## Searching crystals of four elements for a desired effective electron mass

We searched 8 crystals of four elements for an effective electron mass of 0.320 mₑ (within 0.030 mₑ). The effective electron mass of each candidate was computed in turn with revPBE in GPAW. Structural relaxation was carried out separately, with PBEsol, ahead of these calculations.

The following table collects the band gap for each candidate, as obtained in earlier calculations.

| candidate | structure | band gap (eV) |
|---|---|---|
| AlGaCu2O4 | P312 | 1.49 |
| BaSrTi2O6 | P4mm | 1.91 |
| Sc2AlBiO6 | R3 | 2.59 |
| Si4GeSnN8 | Pm | 2.83 |
| Zn2Cd4Te5Se | Pmm2 | 0.88 |
| Na2TiMoO6 | R3 | 1.98 |
| Hf2TiSiO8 | I-4m2 | 3.70 |
| ZrSiGeO6 | P2 | 4.68 |

We are guided by earlier results for crystals of four elements, in which a larger band gap mostly came with a larger effective electron mass.

1. First in line is Sc2AlBiO6. Its effective electron mass is 0.894 mₑ.
2. Since the value is too high, the next candidate should have a smaller band gap. We chose Zn2Cd4Te5Se, with 0.88 eV, and found 0.080 mₑ.
3. Following a straight line through the previous two results, the target lies at a band gap of about 1.38 eV. We therefore take AlGaCu2O4, whose band gap of 1.49 eV is closest among the rest, and obtain 0.558 mₑ.

None of the candidates left untried has a band gap between 0.88 eV and 1.49 eV, which is where the results and the search rule place the crystal we want. We therefore close the search without a match. Of all the crystals computed, AlGaCu2O4 came nearest, at 0.558 mₑ.